# Which of the crystals of space group Pm-3m has the wanted minimum direct gap

WC calculations in FLEUR are used to find, among 8 crystals of space group Pm-3m, one with a minimum direct gap of 0.459 eV. A result within 0.050 eV counts as a match. Candidates are calculated one by one. The crystal structures had been relaxed with r2SCAN before these calculations. Known values of mean atomic mass for the candidates:

\begin{tabular}{lr}
\hline
candidate & mean atomic mass (u) \\
\hline
Cs3TeF & 109.07 \\
Li3BrO & 23.34 \\
K3SF & 33.67 \\
K3TeF & 52.78 \\
K3SeF & 43.05 \\
Mg4TeSe3 & 57.72 \\
Ca4TeSe3 & 65.60 \\
Rb3BrO & 70.46 \\
\hline
\end{tabular}

The choice is guided by earlier results for crystals of space group Pm-3m. In these, a higher mean atomic mass mostly comes with a smaller minimum direct gap.

First candidate: K3TeF, with a minimum direct gap of 2.408 eV. This is too high. A crystal with a higher mean atomic mass is next: Rb3BrO, with 70.46 u. It gives 0.467 eV. This crystal is the one sought. The search ends.